## Finding the share of As replaced by Sb that gives Al4As3P (Cm) a chosen lattice parameter c

Which share of As replaced by Sb gives Al4As3P (Cm) a lattice parameter c of 7.27 Å, within 0.02 Å? To find out, we calculate the lattice parameter c with PBE in VASP at several settings. Only the settings 0, 33.3, 66.7 and 100 % are open to calculation, and no values in between can be tried.

The search opens with a run at 33.3 %, which gives 7.10 Å.

Too low, then. One point says nothing about direction, so we add a run at 66.7 % and obtain 7.26 Å. This meets the tolerance, and no further runs are needed.